Crystals that contain silver: screening by density

Target: a density of 6.51 g/cm³ ± 0.20 g/cm³, sought among 14 crystals that contain silver. Each candidate is a separate r2SCAN calculation in the unnamed code.

Known values of mean atomic mass for all candidates:

```
candidate	structure	mean atomic mass (u)
Cu2AgRh	Heusler	84.47
ZnAgPt2	Pmmm	140.85
CuAg2SeC3S2N3	Cm	41.70
SrAg2Ge2	I4/mmm	89.72
Ag2GeO3	Pmmn	56.06
Ni2CuAgSn4	P2/m	95.46
LaAgSb2	P4/nmm	122.58
Rb2AgPdF6	I4/mmm	49.92
LiTa2AgS6	R3	66.91
MnAgO2	P6_3/mmc	48.70
CoCuAgSn	Pmmm	87.26
NiAgO2	P6_3/mmc	49.64
Cu2Ag2SO	Cmm2	65.15
Ca3Ag3As2P	P-6	69.41
```

Earlier results for crystals that contain silver show that those with a higher mean atomic mass mostly have a higher density, and this guided the choice of candidates. The search begins with NiAgO2, whose density comes out at 7.29 g/cm³. To bring the value down, a candidate with a lower mean atomic mass is needed. CuAg2SeC3S2N3, whose mean atomic mass is 41.70 u, gives 3.22 g/cm³. Taking the last two results as points on a straight line places the target at a mean atomic mass near 48.12 u. With 48.70 u, MnAgO2 is the nearest remaining candidate. It gives 6.52 g/cm³. This crystal is therefore the one sought, and the search ends here.